The search covers 12 crystals that contain tin, looking for a longitudinal speed of sound of 4.797 km/s with a tolerance of 0.100 km/s. Each candidate is calculated separately with SevenNet-l3i5 in SevenNet 0.13.0.

The table gives the known mean atomic mass of every candidate.

```
candidate            mean atomic mass (u)
ZnSnN2 (P2_1/c)                        53
Ga2Pt3Sn2 (Cm)                        137
Ba3ZrSn2O9 (P4/mmm)                    59
CuAg5Sn2 (Pmm2)                       105
BaHf2SnO6 (P4/mmm)                     71
ZnSnAs2 (P-4m2)                        83
Ba2SrSn3O9 (Cmmm)                      57
ZrSnSe3 (R3m)                          89
Ge7Sn3 (Imm2)                          86
RbLaSn2S6 (P4/mmm)                     65
Mg2SiSnO6 (Cm)                         29
SiGe3Sn2 (Cm)                          81
```

Among crystals that contain tin, a higher mean atomic mass mostly goes with a lower longitudinal speed of sound, according to earlier results. The search uses this trend to pick the next candidate. Calculation starts with Ba2SrSn3O9, whose longitudinal speed of sound comes out at 6.226 km/s. The next candidate, ZrSnSe3, has a higher mean atomic mass of 89 u, chosen because the last result was too high. Its result is 3.555 km/s. The last two results, taken along a straight line, suggest a mean atomic mass of roughly 74 u. Among the candidates left, BaHf2SnO6 with 71 u is the closest match and gives 5.719 km/s. A straight line through the last two results puts the target at a mean atomic mass of about 79 u. Of the remaining candidates, SiGe3Sn2 comes nearest with 81 u and gives 4.158 km/s. At this point the search is closed without a result. Its guiding rule and the values obtained so far require mean atomic mass between 71 u and 81 u. The untried candidates all lie outside this window. The nearest computed value was SiGe3Sn2's, at 4.158 km/s.